At which pressure does the density of Cu6PtIr3 (P-6m2) reach 15.15 g/cm³, within 0.03 g/cm³? Calculations with PBE+D3(BJ)-ATM in the unnamed code answer this. Calculations are available only at the following settings: 0, 2, 4, 6 and 8 GPa.

A first run at 0 GPa yields 14.66 g/cm³. The value so far is too low. Since pressure raises the density, the next setting should lie on the side this indicates, so we try 2 GPa. It gives 14.79 g/cm³.

A straight line through the last two runs reaches the target at about 7.5 GPa. The nearest available setting is 8 GPa, which gives 15.16 g/cm³. This lies close enough to the target, and we stop here.